**A screen of crystals that contain arsenic for a target transverse speed of sound**

The target is a transverse speed of sound of 2.7 km/s, within 0.1 km/s. The candidates are 10 crystals that contain arsenic. One candidate at a time is calculated with MACE-MPA-0 in MACE.

The table below lists one value per candidate. That value is the mean nearest-neighbour distance, taken from earlier calculations.

```
candidate    structure  mean nearest-neighbour distance (Å)
Ga3AsPN           P3m1                                 2.21
Eu3Zn6As4P2       C2/m                                 2.60
Pt4SbAs7            R3                                 2.49
Co4W4B2AsP          Pm                                 2.24
Al8In2As5P5         Cm                                 2.42
CsLaNi4As4        C2/m                                 2.53
AlGaIn3As5         R3m                                 2.56
Al3Sb3As4P2         Cm                                 2.50
GaIn4Sb4As          Cm                                 2.73
Al3InSbAs2P       Pmm2                                 2.46
```

This search draws on earlier results for crystals that contain arsenic. In those, the transverse speed of sound was mostly lower when the mean nearest-neighbour distance was larger. The next candidate is chosen accordingly.

1. The calculation for Co4W4B2AsP comes first. Its transverse speed of sound is 3.0 km/s.
2. The target is lower. Hence Al8In2As5P5 is tried, whose mean nearest-neighbour distance is larger at 2.42 Å. Its value is 3.2 km/s.
3. The step to Al8In2As5P5 went the wrong way. The rule of thumb does not always hold. The mean nearest-neighbour distance is one factor among others. Since the value is too high, the next candidate should have a larger mean nearest-neighbour distance. We take AlGaIn3As5, with 2.56 Å, which gives 2.1 km/s.
4. If the last two results are joined by a straight line, the target corresponds to a mean nearest-neighbour distance of roughly 2.48 Å. Among those not yet calculated, Pt4SbAs7 (2.49 Å) is nearest, and the result is 2.5 km/s.
5. The linear estimate from the last two results is a mean nearest-neighbour distance of roughly 2.46 Å. Al3InSbAs2P, with 2.46 Å, is the closest of those left, and its result is 2.7 km/s.

This result meets the target of 2.7 km/s. The search ends with this crystal.